At which share of Sb replaced by As does the mean nearest-neighbour distance of AlB3Sb4 (P-43m) come to 2.2492 Å, within 0.0100 Å? This was determined from PBEsol calculations performed in VASP. Runs are available at 0, 25, 50, 75 and 100 % and at no other settings.

We began at 75 %, which yielded 2.1849 Å.

The value is too low, and one point alone does not indicate the direction of the trend. A second run at 25 % gave 2.2494 Å.

The result is within the tolerance, and no further runs were needed. In total the search took two runs.